### Search over share of Mg replaced by Zn for a target maximum zone-centre vibration frequency in MgO (rock salt)

Task for MgO (rock salt): tune the share of Mg replaced by Zn until the maximum zone-centre vibration frequency hits 458 cm⁻¹, within 5 cm⁻¹. All runs use PBE in VASP 6.6.1. The setup allows runs at 0, 25, 50, 75 and 100 % and at no other settings.

At 50 % the calculation returns 484 cm⁻¹.

Above target, direction unknown. Second run at 100 %: 434 cm⁻¹.

Drawing a straight line through the last two points puts the target near 76 %. At 75 %, the nearest option, we obtain 456 cm⁻¹.

That is within the tolerance. The search takes three runs in total.